Among 9 crystals that contain tellurium, a crystal with a Debye temperature of 175.0 K is sought, with a tolerance of 5.0 K. Each candidate is calculated in turn, using PET-MAD-S 1.6+D3(BJ) in UPET. For all candidates, the mean atomic mass is known in advance. It is listed in the following table.

```
candidate         structure  mean atomic mass (u)
Hg2TeSe                 R3m                151.94
Cd2TeSe               P-4m2                107.85
Cd2TeSe                 R3m                107.85
Bi2Sb2Te2Se3S            Cm                118.57
Cd2Cu3AgGe2Te8           C2                105.59
Ga3CuAsPTe2      I2_12_12_1                 79.23
HgTe            zinc blende                164.09
Zn2TeSe                 R3m                 84.33
Zn2Cd3Te5               R3m                110.60
```

Earlier results for crystals that contain tellurium point to a relation between mean atomic mass and Debye temperature. A higher mean atomic mass mostly comes with a lower Debye temperature. The search is guided by this relation. The first candidate, Cd2Cu3AgGe2Te8, gives 187.4 K. Since the result lies above the target, a crystal with a higher mean atomic mass is taken next: Zn2Cd3Te5, at 110.60 u, which gives 177.7 K. With this result, the target of 175.0 K is met within the tolerance. The crystal sought has thus been found.